# Finding a crystal with a chosen longitudinal speed of sound among crystals that contain silicon

There are 14 crystals that contain silicon to choose from. We look for one with a longitudinal speed of sound of 5.420 km/s, within 0.090 km/s. The longitudinal speed of sound is calculated with PET-OMat-S in UPET 0.3.1, one candidate at a time. For all candidates, the mean atomic mass is known in advance. It is listed below.

```
candidate      structure  mean atomic mass (u)
Pt8Si3Ge              Pm                143.13
Si4GeSn             P3m1                 50.61
NaScNi4Si2         P-6m2                 44.86
Pd4SiGe           P4/mmm                 87.73
NiIr2RuSi8          Cmmm                 64.07
ZrNi2PdSi4            Pm                 53.42
Si9Pb                R3m                 46.00
Co5Ni2SiGe3        P-6m2                 59.82
Hf4TiSi2GeO16      P-4m2                 47.78
CoPdSi2           Pmc2_1                 55.38
SiC                 R-3m                 20.05
HfTi2MoSi4            Pm                 60.31
Y4MnFe3Si4         P-4m2                 57.54
Ni7IrSi8              Cm                 51.73
```

Among crystals that contain silicon, a higher mean atomic mass mostly goes with a lower longitudinal speed of sound. This is known from earlier results. It guides the choice of candidates.

We start with Si4GeSn. The result is 5.979 km/s.

The result is above the target. The next candidate should have a higher mean atomic mass. We take Co5Ni2SiGe3, whose mean atomic mass is 59.82 u. It gives 5.477 km/s.

This is the crystal we were looking for. The search stops here.